This brief records a search for the strain along [0001] under uniaxial stress that brings the minimum direct gap of HfS2 (CdI2 type) to 2.256 eV, to within 0.001 eV, using r2SCAN+D3(BJ) as implemented in VASP. Calculations are available only at the following settings: -2, -1, 0, +1 and +2 %.

The first run, at 0 %, gives 2.222 eV. A second run is needed to find the direction, the first value being too low. It is made at +2 % and gives 2.259 eV. As 0 % and +2 % bracket the target, the search continues at +1 %, which lies between them. The value there is 2.256 eV. The target is thereby reached within the tolerance, which ends the search after a total of three runs.